Finding the share of Ga replaced by Al that gives GaN (P4_2/mnm) a set density

Which share of Ga replaced by Al gives GaN (P4_2/mnm) a density of 3.18 g/cm³, within 0.10 g/cm³? Each run is an HSE06 calculation in the unnamed code. Calculations can be done at 0, 25, 50, 75 and 100 % only.

At 75 % the calculation gives 3.88 g/cm³. Above target. To find the direction, a second run at 50 %: 4.56 g/cm³. That went the wrong way. Trying 100 % instead gives 3.15 g/cm³. That lies close enough to the target of 3.18 g/cm³, and the search stops here after three runs.